### Finding a crystal with a given mean nearest-neighbour distance among crystals that contain aluminium

We search 10 crystals that contain aluminium for one with a mean nearest-neighbour distance of 2.41 Å, within 0.03 Å. One candidate at a time is calculated with PBE in GPAW 26.7.0. For every candidate, the mean atomic mass is already known. It is listed in the table below.

```
candidate    structure  mean atomic mass (u)
CaAlCuAs2         Pmmm                  56.1
AlCoAg2        Heusler                  75.4
La2AlNiO6         C2/m                  45.9
TaAlSi2O8        I-4m2                  32.7
CsAlH4            Pnma                  27.3
TaAlRu2         P4/mmm                 102.5
AlAuSe2           P3m1                  95.5
ScAl3Ga4S12         R3                  39.5
YAl2InN4         P-42m                  39.2
Al3FeCo4        P4/mmm                  46.6
```

For crystals that contain aluminium, earlier results give a useful rule: when the mean atomic mass is higher, the mean nearest-neighbour distance is mostly larger too. The choice below follows this rule. We start with YAl2InN4, which gives 2.01 Å. To raise the result, we choose a higher mean atomic mass. The candidate AlCoAg2 (75.4 u) gives 2.70 Å. Linear estimate: a mean atomic mass of about 60.2 u. Nearest candidate left: CaAlCuAs2, with 56.1 u. Result: 2.65 Å. The value exceeds the target, so a crystal with a lower mean atomic mass comes next. For ScAl3Ga4S12, with 39.5 u, the result is 2.42 Å. This result is within the tolerance, so this is the crystal being sought.